It is to be determined at which pressure a density of 6.987 g/cm³ ± 0.009 g/cm³ is obtained for Sb (Pm-3m). AM05 calculations are run in SIESTA 5.4.2 for this. Runs may be carried out at 0, 0.5, 1 and 1.5 GPa, and at no other settings.

First, 1 GPa is tried. This gives 7.103 g/cm³. It is known that pressure raises the density. With the current value too high, the search was therefore moved to 0 GPa, which gave 6.984 g/cm³. The result lies close enough to the target, and no further runs are needed. In total, two runs were made.